Which of the antimony-doped crystals that contain arsenic has the change in volume per atom we want

The goal: among 12 antimony-doped crystals that contain arsenic, find a change in volume per atom of 1.098 %. Within 0.040 % is fine. The change in volume per atom comes from MACE-MPA-0, run in MACE, candidate by candidate.

Each candidate has a known distance to the site's neighbours from earlier calculations. They are listed below.

```json
[
  {"candidate": "ZrHfAs2", "crystal structure": "P-6m2", "defect": "Sb-doped, cell of 32 atoms", "mean distance to neighbours (Å)": 2.914},
  {"candidate": "GaIn5As3N3", "crystal structure": "P31m", "defect": "Sb-doped, cell of 36 atoms", "mean distance to neighbours (Å)": 2.743},
  {"candidate": "Al3CuAs2Se2", "crystal structure": "P-4m2", "defect": "Sb-doped, cell of 32 atoms", "mean distance to neighbours (Å)": 2.613},
  {"candidate": "PdAs2", "crystal structure": "Pa-3", "defect": "Sb-doped, cell of 24 atoms", "mean distance to neighbours (Å)": 2.619},
  {"candidate": "Al3Ga4BAs4N4", "crystal structure": "P3m1", "defect": "Sb-doped, cell of 32 atoms", "mean distance to neighbours (Å)": 2.557},
  {"candidate": "RbZn4As3", "crystal structure": "P4/mmm", "defect": "Sb-doped, cell of 32 atoms", "mean distance to neighbours (Å)": 2.787},
  {"candidate": "Be2SiGeAs4", "crystal structure": "I-4", "defect": "Sb-doped, cell of 40 atoms", "mean distance to neighbours (Å)": 2.624},
  {"candidate": "BaRu2As2", "crystal structure": "I4/mmm", "defect": "Sb-doped, cell of 25 atoms", "mean distance to neighbours (Å)": 2.608},
  {"candidate": "Al2CuAsSe2", "crystal structure": "I-4m2", "defect": "Sb-doped, cell of 30 atoms", "mean distance to neighbours (Å)": 2.573},
  {"candidate": "GaAs", "crystal structure": "wurtzite", "defect": "Sb-doped, cell of 36 atoms", "mean distance to neighbours (Å)": 2.676},
  {"candidate": "KMgAs", "crystal structure": "P6_3mc", "defect": "Sb-doped, cell of 24 atoms", "mean distance to neighbours (Å)": 2.745},
  {"candidate": "In6As5P", "crystal structure": "P3m1", "defect": "Sb-doped, cell of 48 atoms", "mean distance to neighbours (Å)": 2.801}
]
```

We look at earlier results for antimony-doped crystals that contain arsenic. Those with a larger distance to the site's neighbours mostly show a smaller change in volume per atom. So we choose with that in mind. First candidate: Sb-doped Be2SiGeAs4. Result: 1.548 %. Too high. So next we want a larger distance to the site's neighbours. That's Sb-doped GaIn5As3N3, at 2.743 Å. It gives 1.361 %. A linear estimate from the last two results says: distance to the site's neighbours near 2.910 Å. The nearest candidate left is Sb-doped ZrHfAs2, with 2.914 Å. Result: 1.100 %. That is close enough to 1.098 %. We are done after three runs.